Search over 8 crystals that contain tin for a band gap of 0.21 eV, to within 0.05 eV. Calculations: r2SCAN in the unnamed plane-wave code, one crystal at a time.

Shortest interatomic distance for each candidate, from earlier calculations:

```
candidate      structure  shortest distance (Å)
CoSn              P6/mmm                  2.583
ZnSnP2      chalcopyrite                  2.380
Cu2ZnSnS4            I-4                  2.299
SnO2              rutile                  2.059
SnSe2             rutile                  2.661
SnTe           rock salt                  3.185
Cu2ZnSnSe4           I-4                  2.411
Mg2Sn              Fm-3m                  2.928
```

Within crystals that contain tin, earlier results suggest that a larger shortest interatomic distance mostly means a smaller band gap. Candidates picked with that in mind.

The first crystal calculated is ZnSnP2, giving 1.25 eV. That is above the target. Moved to a larger shortest interatomic distance with Mg2Sn, at 2.928 Å. Result: 0.20 eV. This is the crystal sought (target 0.21 eV). Search stopped after two runs.